We want to find, among 13 crystals of space group R-3m, a crystal with a shear modulus of 204 GPa, allowing 4 GPa either way. The shear modulus is calculated for one candidate after another with PBEsol in VASP 6.6.1. The table below lists the mean nearest-neighbour distance of each candidate, taken from earlier calculations.

```
candidate   mean nearest-neighbour distance (Å)
Ba2BrN                                   2.9479
MgPbS2                                   2.7163
CaPbTe2                                  3.1798
Mg2AlGa3O8                               1.9536
SnPb4Se3S2                               2.9726
RbBiSe2                                  3.0669
B                                        1.7210
Mg3ZnO4                                  2.1058
CsNaH2                                   2.6838
HfNbSi2                                  2.5785
LuOF                                     2.2336
NaLaTe2                                  3.2091
ScAuS2                                   2.3416
```

A useful pattern from earlier results: among crystals of space group R-3m, a larger mean nearest-neighbour distance mostly comes with a lower shear modulus. We will use this as a guide. We start with Mg3ZnO4. The calculation gives 104 GPa. To bring the value up toward the target, we try B, with a smaller mean nearest-neighbour distance of 1.7210 Å. The result is 204 GPa. This lies within the tolerance, so the search ends with this crystal.